At which share of N replaced by C does the shear modulus of HfTi2Nb3N6 (C2/m) equal 179 GPa, within 4 GPa? MACE-MPA-0 calculations in MACE 0.3.16 are used to answer this. Runs are available at 16.7, 50, 83.3 and 100 % and at no intermediate or further settings.

Starting at 100 %, the calculated value is 190 GPa.
With the first run at the edge of the range giving too high a value, the search could only move in one direction. 83.3 % was therefore used next and gave 177 GPa.
The result is within the tolerance, which ends the search. In total, two runs were needed.